At which biaxial strain in the (10-10) plane does the in-plane stress of ScAlO3 (R32) come to 2.737 GPa, within 0.500 GPa? Calculations with PBE in VASP answer this. The data set covers -1.5, -0.75, +0.75 and +1.5 % and no intermediate settings.

The search opens with a run at -0.75 %, which gives -2.643 GPa.

It is known that more stretching needs more tensile stress. With the current value too low, the next setting is +0.75 %, and it gives 2.578 GPa. That result is close enough to 2.737 GPa, and the search stops after two runs.